Target transverse strain of NiO (R-3m): determination of the strain along [11-20] under uniaxial stress

Calculations with PBEsol in VASP 6.6.1 determine the strain along [11-20] under uniaxial stress at which the transverse strain of NiO (R-3m) comes to 0.719 %, within 0.080 %. Runs can be performed at -2, -1, +1 and +2 % and at no other setting.

The first run, at +1 %, gives −0.375 %. The value so far is too low. Since a crystal that is stretched in one direction usually shrinks across it, the next setting is −1 %, which gives 0.377 %. By a straight line through the last two results, the target lies at about −1.9 %. Run at the nearest setting, −2 %: 0.754 %. The target 0.719 % is met within the tolerance, which ends the search after three runs.